Target: a volume per atom of 10.31 Å³ for SiC (zinc blende), within 0.01 Å³. The setting varied is strain along [001] under uniaxial stress, and each run uses PBEsol in Quantum ESPRESSO 7.5. The choice of setting is confined to -1, 0, +1 and +2 %.

The search starts at 0 %, which gives 10.33 Å³.

With the result too high and given that stretching a crystal usually gives it more volume, the search moves to -1 %: 10.28 Å³. The target of 10.31 Å³ sits between the results for -1 % and 0 %, two neighbouring settings, and neither is close enough. 0 % gives the nearer value, 10.33 Å³. A linear fit between the two suggests about -0.4 %.